## Finding the share of P replaced by As that gives AlP (zinc blende) a chosen lattice parameter a

Our goal: tune the share of P replaced by As until the lattice parameter a of AlP (zinc blende) comes to 5.5272 Å, to within 0.0100 Å. Each run is a PET-OMat-S calculation done in UPET 0.3.1. The list of possible settings is short: 0, 25, 50, 75 and 100 %. Nothing outside that list can be run.

The first run is at 25 %, and it gives 5.5617 Å. The result is too high, and we need a second point to know which way to move. At 50 % we get 5.6172 Å. From the last two runs, a linear estimate says about 9 %. We go to 0 %, as close as we can get, and the result is 5.5083 Å. The settings 0 % and 25 % are next to each other, and the target of 5.5272 Å falls between their results. Neither is close enough. The better of the two is 0 %, giving 5.5083 Å. If we join the two results with a straight line, it reaches the target at about 9 %.

To keep track, this is the full list of runs, in the order they were done.

| share replaced (%) | a (Å) |
|---|---|
| 25 | 5.5617 |
| 50 | 5.6172 |
| 0 | 5.5083 |